Finding the biaxial strain in the (001) plane at which TaNbAl12Mo2 (Pmmm) reaches a target volume per atom

The volume per atom of TaNbAl12Mo2 (Pmmm) should come to 15.9 Å³, within 0.1 Å³. Calculations in UPET 0.3.1 with PET-OMat-S show at which biaxial strain in the (001) plane this happens. Runs are possible only at -3, -1.5, 0, +1.5 and +3 %.

The first try uses 0 % and yields 15.6 Å³. The current result is too low. It is known that stretching a crystal usually gives it more volume. This points to +1.5 %, which gives 15.9 Å³. That is within the tolerance. The search ends after two runs.